Among 14 crystals of three elements, we look for one with a maximum zone-centre phonon frequency without LO shift of 227 cm⁻¹, within 4 cm⁻¹, calculating the maximum zone-centre phonon frequency without LO shift with EAM in LAMMPS for one candidate at a time. For reference, the table below lists the mean nearest-neighbour distance of each candidate, taken from earlier calculations.

```
candidate          mean nearest-neighbour distance (Å)
Co3Ni3Pt2 (Pm)                                   2.508
Co2Ni3Cu3 (P4mm)                                 2.498
Cu2AgPt (I-4m2)                                  2.670
FePdPt2 (P4/mmm)                                 2.690
TiCu2Au (F-43m)                                  2.692
Co3Ni2Pd3 (Pmm2)                                 2.581
Co2Ni3Cu3 (P-4m2)                                2.507
ZrCu6Mo (Pmm2)                                   2.555
Fe2NiPd (P4/mmm)                                 2.597
Co2Ni3Cu2 (Cm)                                   2.486
Co2CuAg (P-6m2)                                  2.559
AgAu3Pd4 (C2/m)                                  2.792
Co2PdPt (P2_1/m)                                 2.553
Ti2TaCo3 (Cm)                                    2.608
```

Earlier work on crystals of three elements shows that their mean nearest-neighbour distance and maximum zone-centre phonon frequency without LO shift mostly move in opposite directions: a larger mean nearest-neighbour distance tends to mean a lower maximum zone-centre phonon frequency without LO shift. This informs our choice.

Calculating Co2CuAg first, we find a maximum zone-centre phonon frequency without LO shift of 270 cm⁻¹.

The result exceeds the target, which points to a larger mean nearest-neighbour distance. We therefore take Cu2AgPt (2.670 Å) and obtain 225 cm⁻¹.

This meets the target of 227 cm⁻¹ within the tolerance, so the search ends with this crystal.